# Crystals that contain cadmium: crystal with a given minimum direct gap

Task: among 11 crystals that contain cadmium, find one with a minimum direct gap of 3.404 eV (tolerance 0.100 eV). Method: rVV10, in Quantum ESPRESSO, one candidate per run.

Already available for all candidates is the mean atomic mass:

```
candidate  structure  mean atomic mass (u)
ZnCdCl4         P2/m                 53.27
CdSn3O4         P4mm                 66.57
CdH6C2        P2_1/c                 15.83
CdCO3           R-3c                 34.48
CdCl2           R-3m                 61.10
CdSe        wurtzite                 95.69
CdPbPF        P4/nmm                 92.40
CdPbTe2       P6_3mc                143.70
CaCdPF        P4/nmm                 50.62
Cd2AsPSe6         R3                 80.45
CaCdC2O6         R-3                 27.25
```

The choice is guided by earlier results for crystals that contain cadmium, in which those with a higher mean atomic mass mostly have a smaller minimum direct gap. Starting with Cd2AsPSe6, the minimum direct gap comes out as 0.824 eV. Since the last result is too low, the next candidate has a lower mean atomic mass: CaCdC2O6, at 27.25 u, giving 4.043 eV. Estimate (straight line, last two results): mean atomic mass of 37.81 u. Remaining candidate closest to it: CdCO3, 34.48 u. Result: 3.435 eV. The target is 3.404 eV, and this crystal meets it. Total: three runs.